Question: which strain along [1-100] under uniaxial stress gives Ga3InSe3S (P3m1) a minimum direct gap of 1.940 eV, to within 0.030 eV? Runs with the unnamed code at the PBE0+D3(BJ)-ATM level settle it. All crystal structures had been relaxed with PBE+D3(BJ) before these calculations. The possible settings are 0, +1.5, +3 and +4.5 %, and no others.

The first run, at 0 %, gives 2.020 eV. Since the first run was already at an end of the range and came out too high, all remaining settings lie on one side. +1.5 % is next and gives 1.891 eV. Between the neighbouring settings 0 % and +1.5 % the result passes 1.940 eV, but neither lies within tolerance. The best available is +1.5 %, giving 1.891 eV. A linear estimate places the target at about +0.9 %.